This search covers 10 crystals that contain silicon and targets a mean nearest-neighbour distance of 2.445 Å within 0.030 Å. The mean nearest-neighbour distance is calculated for each candidate in turn, with MACE-MPA-0 in MACE 0.3.16.

Each candidate's mean atomic mass is already available, as shown below.

| candidate | mean atomic mass (u) |
|---|---|
| Ni2PdPtSi4 (Pm) | 66.40 |
| Al2SiO5 (Cmcm) | 20.26 |
| Hf2CoIr3Si4 (C222) | 110.49 |
| CoNi2RuSi8 (P4mm) | 41.84 |
| Hf2Si3GeN8 (Pm) | 44.71 |
| CoNiSiGe (Pmmm) | 54.59 |
| SiSn2C3 (Cmc2_1) | 50.26 |
| Si3Ge2PbC2 (Cm) | 57.59 |
| HfSi5C6 (P3m1) | 32.58 |
| Zr3Ti2Si3 (P6_3/mcm) | 56.71 |

Earlier results for crystals that contain silicon show that those with a higher mean atomic mass mostly have a larger mean nearest-neighbour distance, which guides our choice among them. We start with SiSn2C3, which gives 2.003 Å. Since the value falls short, we try Ni2PdPtSi4, whose mean atomic mass is higher at 66.40 u. It gives 2.360 Å. The result is below the target. Next is Hf2CoIr3Si4, with a higher mean atomic mass of 110.49 u, giving 2.447 Å. The search ends here, since this crystal is the one that matches 2.445 Å.